At what share of C replaced by B does the lattice parameter a of NbV2C3 (P-3m1) come to 3.097 Å, within 0.005 Å? I answered this with RPBE calculations in the unnamed plane-wave code. The calculations were limited to the settings 0, 33.3, 66.7 and 100 %. Any answer therefore refers to one of these values rather than to a point in between.

A first run was made at 33.3 %, and the result is 3.077 Å.
As the value is too low and the right direction is not yet known, the next run was at 100 %. It gives 3.144 Å.
A linear estimate based on the last two runs gives about 53 %. The nearest available setting is 66.7 %, and there the result is 3.098 Å.
The result is within the tolerance of the target, so the search finished after three runs.